# Finding the pressure that gives LiAlO2 (R-3m) a chosen volume per atom

We want to know at which pressure the volume per atom of LiAlO2 (R-3m) comes to 7.93 Å³, allowing a deviation of 0.01 Å³. Calculations with rSCAN in VASP give the answer. Calculations are available at 0, 1.5, 3 and 4.5 GPa and at no other settings.

A first calculation at 1.5 GPa yields 7.86 Å³. We know that pressure lowers the volume per atom. With the current value too low, this points to 0 GPa as the next setting, which gives 7.93 Å³. This meets the tolerance, and the search finishes.